Among 11 crystals that contain magnesium, one with a formation energy of -0.3903 eV/atom (tolerance 0.0900 eV/atom) is sought. Candidates are calculated one by one using MACE-MPA-0 in MACE. Table of mean nearest-neighbour distances for all candidates, taken from earlier calculations:

```
candidate,mean nearest-neighbour distance (Å)
MgZnO2 (Imma),2.136
BaSrCaMgSn2O8 (P3m1),2.078
MgCdSn2O6 (Cm),2.051
MgHfZnSiO6 (R3),1.891
MgRuO3 (C2/c),1.964
Na2Mg2SbP (Cm),2.705
Mg2HfTiO6 (P4/mmm),2.082
LiMgGa2 (P2/m),2.831
Mg8Se3S5 (P3m1),2.501
MgZn2CdO4 (I4/mmm),2.154
MgZn3O4 (R3m),2.000
```

In earlier results for crystals that contain magnesium, mean nearest-neighbour distances and formation energies mostly moved in the same direction: a larger mean nearest-neighbour distance, a higher formation energy. This trend guides the selection here.

LiMgGa2 is calculated first and gives -0.2317 eV/atom. This is too high, so a crystal with a smaller mean nearest-neighbour distance is next: Na2Mg2SbP, with 2.705 Å. It gives -0.3888 eV/atom. This crystal meets the target, and no further candidates need to be checked.